## Adjusting strain along [0001] under uniaxial stress to reach a target band gap in InAlSb2 (R3m)

The aim is to find the strain along [0001] under uniaxial stress that brings the band gap of InAlSb2 (R3m) to 0.189 eV, within a tolerance of 0.009 eV. The calculations are carried out with PBE in GPAW 26.7.0. It should be recorded that runs were possible at -3, -2, -1 and 0 % and at no other settings.

The first run, at -1 %, gave 0.262 eV. As the value is too high and the direction is not yet known, a second point was calculated at -3 %. The result was 0.362 eV. A linear estimate from the last two results places the target near +0.5 %. The run at 0 %, the closest setting available, gave 0.191 eV. This result falls within the accepted tolerance around the target of 0.189 eV. No further setting was tested.